Calculations with HSE06@PBE in GPAW 26.7.0 were run on 13 crystals of four elements, one at a time, to find one whose minimum direct gap reached 0.916 eV within 0.100 eV. Before these runs, the structures had been relaxed using LDA.

Known beforehand, the mean atomic mass of each candidate is listed below.

| candidate | structure | mean atomic mass (u) |
|---|---|---|
| Ba2HfPbO6 | P4/mmm | 75.63 |
| TaAlSn2O6 | P4/mmm | 54.13 |
| Li2NbBiO6 | R3 | 41.18 |
| Zn4TeSe2S | Amm2 | 72.39 |
| Li2Bi2Se3S | Imm2 | 87.60 |
| HfSi4GeN8 | R3m | 33.97 |
| KLi2BN2 | I4/mmm | 15.30 |
| Zn4Si3GeAs8 | P-4 | 63.61 |
| Ba3SrTa2O9 | P-3m1 | 67.03 |
| HfSiN2O | Cc | 50.12 |
| HfGeSn2O8 | Cmm2 | 51.38 |
| Ga2Cd3SiO8 | Cm | 45.20 |
| Na2TaNbO6 | R3 | 41.58 |

For crystals of four elements, earlier results showed mean atomic mass and minimum direct gap moving in opposite directions: where the mean atomic mass was higher, the minimum direct gap was mostly smaller. The candidates were chosen accordingly.

1. A first calculation on Ba3SrTa2O9 gave a minimum direct gap of 5.390 eV.
2. Above target, so the search went to Li2Bi2Se3S, whose mean atomic mass of 87.60 u is higher. Result: 0.916 eV.

Its result lay within the tolerance, so this was the crystal looked for. The search ended after two runs.